# Finding the pressure that gives WMo2N3 (Cmc2_1) its target density

We want the pressure at which the density of WMo2N3 (Cmc2_1) comes to 11.99 g/cm³, give or take 0.01 g/cm³. Calculations with PBEsol in Quantum ESPRESSO should tell us. For this study, runs are limited to 0, 2.5, 5, 7.5 and 10 GPa, with nothing in between.

We start at 0 GPa and get 11.77 g/cm³. So far the result is too low. We know that pressure raises the density, so that points to 5 GPa as the next setting. It gives 11.92 g/cm³. A linear estimate from the last two points puts the target near 7.3 GPa, so we run the closest setting, 7.5 GPa, and get 11.99 g/cm³. The search ends here, since this is within the tolerance. Total: three runs.